Here the question is at which biaxial strain in the (0001) plane the strain normal to the plane of MgZnO2 (R-3m) comes to -0.745 % (within 0.100 %). Calculations with rigid-ion Morse in LAMMPS provide the answer. Runs are available at -2.4, -1.2, +1.2 and +2.4 % and at no other settings.

Beginning at +2.4 %, we find -1.486 %. The value so far is too low. Since a crystal that is stretched in a plane usually gets thinner across it, the next run moved to -1.2 %, which gave 0.747 %.

The linear estimate based on the last two runs is about +1.2 %. Running at +1.2 %, the nearest setting on offer, gives -0.744 %. That result lies within the tolerance, and no further runs were needed. The search took three runs in total.

The table below lists all of the runs described above, in the order in which they were carried out.

| strain (%) | normal strain (%) |
|---|---|
| 2.4 | -1.486 |
| -1.2 | 0.747 |
| 1.2 | -0.744 |